Which biaxial strain in the (0001) plane gives C (P6_3/mmc) a volume per atom of 8.94 Å³, within 0.03 Å³? To find out, we calculate the volume per atom with GFN1-xTB in tblite at several settings. We can carry out runs at -1.2, 0, +1.2 and +2.4 % and at no other settings.

At 0 %, the starting point, the result is 8.55 Å³. So far the value is too low. Physics gives a clear hint here: stretching a crystal usually gives it more volume. Following that hint, we move to +1.2 % and obtain 8.75 Å³. The last two points, joined by a straight line, reach the target at about +2.3 %. At +2.4 %, the nearest setting, the result is 8.94 Å³. This result lies within the tolerance, which completes the search.

To keep track of the procedure, the table below shows every run in turn, from the first to the last.

```
strain (%)  volume per atom (Å³)
0                           8.55
1.2                         8.75
2.4                         8.94
```